For BiSbAs2O10 (P-1), the goal is an in-plane stress of -2.6 GPa within 0.2 GPa, and MACE-MPA-0 calculations in MACE are used to find the biaxial strain in the (100) plane that achieves it. Because the runs could be performed only at -2, -1, +1 and +2 %, the search for the wanted value is restricted to these settings.

At +1 %, the initial run gives 1.2 GPa. The value so far was too high. Because more stretching needs more tensile stress, the next run used -2 %, which gave -2.6 GPa. At -2 %, the value of -2.6 GPa satisfies the target of -2.6 GPa, which completes the search in two runs.